**Search over biaxial strain in the (001) plane for a set band gap of NaLi3Ta2Nb2O12 (Cm)**

The band gap of NaLi3Ta2Nb2O12 (Cm) should come to 3.561 eV (tolerance 0.004 eV). The biaxial strain in the (001) plane is varied, and each setting is calculated with optB88-vdW in CP2K. The crystal structures were relaxed beforehand with PBE. We can set up runs at -1.5, 0, +1.5 and +3 % and at no other setting.

At +1.5 % the result is 3.550 eV.

The value is below the target. To learn the direction, +3 % is tried next and gives 3.564 eV.

That is within the tolerance of the target, so the search stops here.